**Picking a crystal by its density of states near the Fermi level among crystals of space group P-4m2**

Here's the question. We have 15 crystals of space group P-4m2. Which one has a density of states near the Fermi level of 0.586 states/eV per atom, within 0.030 states/eV per atom? We calculate the density of states near the Fermi level with PBEsol in VASP 6.6.1, one candidate at a time. Each candidate has a known volume per atom from earlier calculations. They are listed below.

```
candidate,volume per atom (Å³)
NiAgO2,11.6
KMnCuN2,15.1
Fe2Co3Cu3,11.0
MnCo2Ni4Pd,11.2
LaNbSe4,25.0
KVCuN2,15.0
Fe3Co3Pt2,12.1
Cu2BrN,15.8
V2Cu3Ir3,12.8
ScGaCuC2,13.0
Mn2Au3Rh3,14.7
Cu2NF,11.5
NiPd2PtGe2,14.5
MnAl2ReSi2,14.9
TlCuSnN2,17.6
```

We look at earlier results for crystals of space group P-4m2. Those with a larger volume per atom mostly show a lower density of states near the Fermi level. So we choose with that in mind.

First candidate: MnCo2Ni4Pd. Result: 1.364 states/eV per atom.

The value is too high, so we move to a larger volume per atom. We take TlCuSnN2 (17.6 Å³) and get 0.247 states/eV per atom.

From the last two points, a straight line gives a volume per atom of roughly 15.7 Å³. Cu2BrN is closest among the rest, at 15.8 Å³. We get 0.570 states/eV per atom.

That is close enough to 0.586 states/eV per atom. We are done after three runs.